## Search among crystals that contain cadmium for a target band gap

Which of 14 crystals that contain cadmium has a band gap of 0.68 eV, within 0.07 eV? Candidates are calculated one by one, using optB86b-vdW in VASP 6.6.1. Structural relaxation was carried out separately, with PBEsol, prior to these calculations. Each candidate's mean atomic mass is known in advance, as shown here.

\begin{tabular}{lrr}
\hline
candidate & structure & mean atomic mass (u) \\
\hline
Mg5Cd2O7 & C2/m & 32.7 \\
CdSnTe2 & R-3m & 121.6 \\
CdPbTe2 & R-3m & 143.7 \\
ZnCdHg2S4 & P3m1 & 88.4 \\
Mg2Cd2Te3Se & C2 & 91.9 \\
CdCu2SnS4 & I-4 & 60.8 \\
CdPbSeS & R3m & 107.7 \\
Cd2TeSe & R-3m & 107.8 \\
ZnCdSeS & R3m & 72.2 \\
CdSiO3 & C2/m & 37.7 \\
CdHgS2 & P3m1 & 94.3 \\
RbCdF3 & cubic perovskite & 51.0 \\
MnCd2S3 & I-4m2 & 62.7 \\
Cd4Se3S & Pmmm & 89.8 \\
\hline
\end{tabular}

Earlier results for crystals that contain cadmium show that those with a higher mean atomic mass mostly have a smaller band gap. This guides the choice of candidates.

The first candidate is CdSiO3, with a band gap of 1.84 eV. The value exceeds the target. We therefore moved to ZnCdSeS, whose mean atomic mass is higher at 72.2 u, and obtained 0.60 eV. The straight line through the two latest results meets the target at a mean atomic mass of about 70.0 u. Among the remaining crystals MnCd2S3, with 62.7 u, is closest, and its result is 0.99 eV. Search closed after three runs. On the results to date and the rule used to guide the search, the required crystal should have a mean atomic mass between 62.7 u and 72.2 u. None of the candidates not yet tried falls within that range. The nearest result was that of ZnCdSeS, at 0.60 eV.